### The transverse strain of MnFe6Co (P4/mmm) as a function of strain along [001] under uniaxial stress

Calculations with SevenNet-l3i5 in SevenNet are used to find the strain along [001] under uniaxial stress at which the transverse strain of MnFe6Co (P4/mmm) comes to -0.23 %, to within 0.05 %. Calculations are available only at -1.5, -0.75, +0.75 and +1.5 %.

Initially, a run is made at +1.5 %. It returns -0.50 %.
The value obtained so far is too low. Since a crystal that is stretched in one direction usually shrinks across it, the next setting is -0.75 %, which gives 0.26 %.
The last two results, joined by a straight line, point to about +0.70 %. The nearest available setting is used, at +0.75 %, and gives -0.25 %.
The run at +0.75 %, giving -0.25 %, satisfies the target. The search is complete after three runs.